For Si2GeSnC2 (P3m1), the strain along [11-20] under uniaxial stress is to be found at which the volume per atom equals 15.688 Å³ to within 0.010 Å³. The question is answered by calculations with r2SCAN, using the unnamed code. No settings other than -0.8, 0, +0.8 and +1.6 % were considered in the calculations.

A first run is made at 0 %. It gives 15.548 Å³.

The next run used +1.6 %, which gave 15.682 Å³. This setting was chosen on the side indicated by physics, since stretching a crystal usually gives it more volume and the preceding value was too low. The deviation from the target is within the tolerance. The search was therefore closed.